## Which of the films that contain silicon has the wanted ionisation energy

Which of 8 films that contain silicon has an ionisation energy of 6.866 eV, within 0.090 eV? The ionisation energy is calculated with LDA in the unnamed code, one candidate at a time. From earlier calculations, the band gap is known for every candidate:

```
candidate,crystal structure,film,band gap (eV)
SiSn2C(11-20),R3m,3.8 Å,0.27
Si2Ge3C(100),Imm2,3.6 Å,0.81
SiO2(110),rutile,8.9 Å,3.65
Si2Ge3Sn(11-20),P3m1,"8.0 Å, H-capped",1.09
Si3Ge2(001),C2/m,"5.4 Å, H-capped",1.96
SiGe(11-20),P3m1,"8.0 Å, H-capped",1.08
SiS2(110),I-42d,17.1 Å,2.24
SiGeN2O(100),P2_1,19.1 Å,3.17
```

For films that contain silicon, earlier results indicate that the ionisation energy is mostly higher where the band gap is larger, which informs the choice of candidate.

1. For the first candidate, Si2Ge3C(100), the result is 5.204 eV.
2. SiS2(110) follows, as its band gap of 2.24 eV is larger and the last result was too low. The result is 6.828 eV.

That value lies within the tolerance, and the search among crystals ends here after two runs.